### Pressure and the Young's modulus of MgS (rock salt)

Sought here is the pressure at which MgS (rock salt) attains a Young's modulus of 196 GPa, within 8 GPa, as calculated with PET-OMAD-S in UPET. For this search, the permitted settings are 0, 5, 10 and 15 GPa and no others.

Starting at 5 GPa, the calculation yields 164 GPa.

One run leaves the direction open, and the value is too low. The second run, at 15 GPa, gives 215 GPa.

From a linear estimate through the last two runs, the target lies at about 11.3 GPa. The closest setting, 10 GPa, gives 176 GPa.

Neither 10 GPa nor 15 GPa comes within the tolerance, although their results enclose 196 GPa and no setting lies between them. Of the two, 15 GPa is closer, with 215 GPa. Interpolating linearly gives about 12.6 GPa as the point where 196 GPa would be reached.

The table below gives every run in the order of execution.

| pressure (GPa) | Young's modulus (GPa) |
|---|---|
| 5 | 164 |
| 15 | 215 |
| 10 | 176 |